Finding the strain along [100] under uniaxial stress at which ZrHfCN (Cm) reaches a target mean nearest-neighbour distance

Here the task is to find which strain along [100] under uniaxial stress gives ZrHfCN (Cm) a mean nearest-neighbour distance of 2.2662 Å, within 0.0006 Å, and LDA calculations in Quantum ESPRESSO 7.5 do the work. What we have to work with is a fixed set of settings, namely -1.6, -0.8, 0, +0.8 and +1.6 %.

First we try 0 %. That gives 2.2612 Å. What we have so far is too low. Physics helps here: stretching a crystal usually moves its atoms apart. Following that, the next setting is +1.6 %, and it gives 2.2675 Å. The results at 0 % and +1.6 % bracket the target. Running at +0.8 %, between the two, gives 2.2645 Å. No available setting reaches the target. Between +0.8 % and +1.6 %, which are neighbours, the results straddle 2.2662 Å without either landing within the tolerance. The closer result belongs to +1.6 %, at 2.2675 Å, and if we draw a straight line between the two points, the target falls at about +1.25 %.